Runs with MACE-MPA-0 in MACE 0.3.16 were used to locate the biaxial strain in the (010) plane at which the mean nearest-neighbour distance of CoNi2PdSi8 (Cm) equals 2.3500 Å to within 0.0010 Å. Runs are restricted to the following settings: -0.8, 0, +0.8 and +1.6 %.

A first calculation at 0 % returns 2.3389 Å. So far the value is too low. The next setting follows from the fact that stretching a crystal usually moves its atoms apart, which points to +0.8 %. Its result is 2.3463 Å. The change was in the right direction but fell short, so I continued to +1.6 %, which gives 2.3532 Å. No available setting hits 2.3500 Å within the tolerance. The target falls between +0.8 % and +1.6 %, and of these +1.6 % comes closest with 2.3532 Å. Linear interpolation between them puts the target at roughly +1.23 %.